One at a time, candidates from 9 single layers are calculated with PBEsol in VASP until one shows an effective electron mass of 0.295 mₑ, within 0.020 mₑ. The band gap of every candidate is known from previous calculations and is collected in the following table.

| candidate | band gap (eV) |
|---|---|
| InCl3 | 3.967 |
| Sr3SO6 | 2.647 |
| Ge2Bi2S5 | 0.610 |
| HgSbSe2S | 0.759 |
| AlGaIn2SeS3 | 2.106 |
| PbIF | 2.291 |
| PbIBr | 2.629 |
| GaBCO | 1.344 |
| MnCdBr3Cl | 1.661 |

Since earlier results for single layers mostly pair a larger band gap with a larger effective electron mass, the candidates are chosen accordingly.

The search starts with AlGaIn2SeS3, which gives 0.261 mₑ. This is too low, so a crystal with a larger band gap comes next: PbIF, with a band gap of 2.291 eV. It gives 0.287 mₑ. PbIF meets the target with 0.287 mₑ, after two runs.